The question was which shear strain between [010] and [100] gave WMoN2 (Pmm2) a mean nearest-neighbour distance of 2.1394 Å, within 0.0030 Å. It was answered with calculations using PBEsol in GPAW 26.7.0. The set of settings at which runs could be made was restricted to 0, +2.25, +4.5 and +6.75 %.

The search began at 0 %, which gave 2.1579 Å. A value that was too high came from the first run, which had used the setting at the end of the range. The search therefore continued with +2.25 % on the only side left, and this run gave 2.1477 Å.

A linear estimate from the last two runs put the target at about +4.1 %, so the next run was made at the nearest available setting, +4.5 %. It gave 2.1334 Å. The search ended without a setting that met the tolerance. The target of 2.1394 Å lay between the results for the neighbouring settings +2.25 % and +4.5 %, but neither was close enough. The closer of the two was +4.5 %, with 2.1334 Å. A straight line between the two results reached the target at about +3.6 %.